Among 10 crystals that contain bismuth, which one has a Young's modulus of 123.18 GPa (within 3.00 GPa)? We compute candidates singly with MACE-MPA-0+D3(BJ) in MACE. The table below lists the formation energy for each candidate, taken from earlier calculations.

| candidate | formation energy (eV/atom) |
|---|---|
| YBiS2O (P4/nmm) | -1.891 |
| Bi3SbTe4Se2 (Pm) | -0.283 |
| Bi5SbTe8S (Cm) | -0.247 |
| BiSb3Te6 (Pm) | -0.170 |
| ScAlBi2O6 (P-6m2) | -2.351 |
| Bi5SbTe8Se (Cm) | -0.255 |
| Bi3SbSe6 (R-3m) | -0.415 |
| CdBi2O6 (Pmn2_1) | -1.019 |
| Bi3SbTe5Se (Cm) | -0.244 |
| Bi2IBrO2 (P4mm) | -1.379 |

Among crystals that contain bismuth, a higher formation energy mostly goes with a lower Young's modulus, according to earlier results. This guides our choice of candidates.

First we compute YBiS2O and find a Young's modulus of 86.10 GPa. Since the value is too low, we choose ScAlBi2O6, with a lower formation energy of -2.351 eV/atom, and obtain 122.15 GPa. That matches the target 123.18 GPa within the tolerance, and the search stops at this crystal after two runs.